# Selecting one of the crystals that contain niobium by its formation energy

The question is which of 10 crystals that contain niobium reaches a formation energy of -1.223 eV/atom to within 0.040 eV/atom. Candidates are calculated one after another with PBEsol in Quantum ESPRESSO. Earlier calculations give the following values of volume per atom for the candidates.

| candidate | structure | volume per atom (Å³) |
|---|---|---|
| Li5NbO5 | C2/m | 9.60 |
| Ta2Nb5N7 | C2/m | 10.51 |
| Nb2CN | Fd-3m | 10.80 |
| TaNb | CsCl type | 17.56 |
| Ta4NbN5 | P-6m2 | 10.63 |
| Ti3Nb3Si4 | Amm2 | 15.17 |
| TaNbSi2 | Immm | 15.38 |
| ZrTa3Nb2N3 | Cm | 13.47 |
| Nb3WC4 | Pm-3m | 10.78 |
| Hf2NbC2N | I4mm | 11.55 |

Earlier work on crystals that contain niobium shows that a larger volume per atom is mostly found together with a higher formation energy, and this is used to direct the search. The first candidate is TaNb, and its formation energy comes out at -0.001 eV/atom. Above target. Next: ZrTa3Nb2N3, smaller volume per atom (13.47 Å³). Result: -1.156 eV/atom. The result exceeds the target. The next candidate therefore has a smaller volume per atom: Hf2NbC2N (11.55 Å³), which gives -1.224 eV/atom. This is the crystal that was sought, and the search ends.